This section reports on a search for the biaxial strain in the (0001) plane at which GeBi3SbTe7 (P3m1) attains a density of 7.11 g/cm³, with a tolerance of 0.02 g/cm³. All runs use rev-vdW-DF2 in VASP 6.6.1. The available settings are limited to -3, -1.5, 0, +1.5 and +3 %, and calculations at intermediate values are not possible.

The initial run was made at 0 % and produced 7.21 g/cm³. It is established that stretching a crystal usually lowers its density. Given that the value so far is too high, the next setting to examine is +1.5 %, and its result is 7.11 g/cm³. This lies within the tolerance of the target, and the search is concluded after two runs.